## Which share of Al replaced by Ga gives the lattice parameter c we want for LiAlS2 (P-4m2)

For LiAlS2 (P-4m2) we search for the share of Al replaced by Ga that gives a lattice parameter c of 4.8235 Å within 0.0050 Å. Each run is a PBE+D3(BJ) calculation in the unnamed plane-wave code. Calculations can be done at 0, 33.3, 66.7 and 100 %, and at no other setting.

Starting point: 33.3 %, which gives 4.8631 Å. That is too high, and a single run does not tell us which way to go, so we make a second run at 66.7 %. It gives 4.8975 Å. Since the last step took us further off, the next setting is 0 %, on the opposite side. It yields 4.8237 Å. The result lies within the tolerance, and we stop the search at this point.